Among 11 crystals of two elements, one was sought whose density came to 5.6 g/cm³, to within 0.1 g/cm³. The candidates were calculated one by one with GFN1-xTB, using tblite 0.8.0.

Already known for all candidates was the mean atomic mass, as shown in the following table.

| candidate | mean atomic mass (u) |
|---|---|
| Si3Sn5 (R3m) | 84.7 |
| SiGe (P-3m1) | 50.4 |
| CuBr (wurtzite) | 71.7 |
| BN (P6_3/mmc) | 12.4 |
| Ge4Sn (R3m) | 81.8 |
| Ge3C (P2_1/m) | 57.5 |
| SiSn (Cm) | 73.4 |
| Ge7Sn (Pmm2) | 78.4 |
| Ge7C (P-43m) | 65.1 |
| Ge7Sn5 (P3) | 91.8 |
| SiGe (Pmc2_1) | 50.4 |

Earlier results for crystals of two elements had shown that those with a higher mean atomic mass mostly had a higher density, and this guided the choice.

The first crystal calculated was CuBr. Its density came out at 4.9 g/cm³. The result fell short of the target, and a candidate with a higher mean atomic mass was chosen, Si3Sn5 at 84.7 u. This gave 4.8 g/cm³. Against expectation, the result for Si3Sn5 lay further from the target, showing that the mean atomic mass was not all that counted. Further candidates followed. Since the result was too low, the search moved to Ge7Sn5, a crystal with a higher mean atomic mass of 91.8 u. Its value was 5.6 g/cm³. With this, the crystal in question had been found, and the search concluded.